Here the task is to find the share of Si replaced by Sn that brings the density of states near the Fermi level of Si5Ge3 (Cm) to 0.172 states/eV per atom, with a tolerance of 0.004 states/eV per atom. The runs are done with PBE in the unnamed code. Keep in mind that the only settings I am able to compute are 40, 60, 80 and 100 %.

Starting at 60 %, I find 0.094 states/eV per atom.

The result lies below the target, and a second run is needed to find the direction. At 100 % it comes out at 0.174 states/eV per atom. That is within the tolerance, so I stop here.